### Selecting from crystals that contain aluminium by their Young's modulus

We look for a Young's modulus of 204.02 GPa, to within 10.00 GPa, among 13 crystals that contain aluminium, calculating the candidates one by one with PBEsol in the unnamed code.

Earlier calculations provide the formation energy of every candidate. We collect them in the following table.

```
candidate             formation energy (eV/atom)
AlGaPN (Pmm2)                              -0.50
Nb4AlSiN2 (P-6m2)                          -0.82
Al4Ni3Ru (Im-3m)                           -0.68
Al2Ga3In2BP8 (Pm)                          -0.29
AlGa3Te2S4 (Cm)                            -0.65
Sc4AlGa2InN8 (P2/m)                        -1.12
TiAlNiCu (F-43m)                           -0.50
Y3ScAl4In4N12 (P3m1)                       -0.87
Al2GaB2As5 (Imm2)                          -0.08
Sc2AlIn2N5 (R3m)                           -0.94
Zr4AlSiN2 (P-6m2)                          -1.25
TiAlCu (I4mm)                              -0.30
AlAuTe2 (I-42d)                            -0.23
```

To choose the next candidate, we rely on a trend seen in earlier results for crystals that contain aluminium: a higher formation energy mostly comes with a lower Young's modulus.

Our first choice is AlAuTe2. Its Young's modulus is 53.38 GPa.

To bring the result up, we choose Y3ScAl4In4N12, whose formation energy is lower at -0.87 eV/atom. The calculation gives 249.74 GPa.

Going by a linear estimate through the last two results, the target lies at a formation energy near -0.72 eV/atom. Among the remaining crystals, Al4Ni3Ru is closest with -0.68 eV/atom, and it gives 207.69 GPa.

The value agrees with the target within the tolerance, and the search is complete after three runs.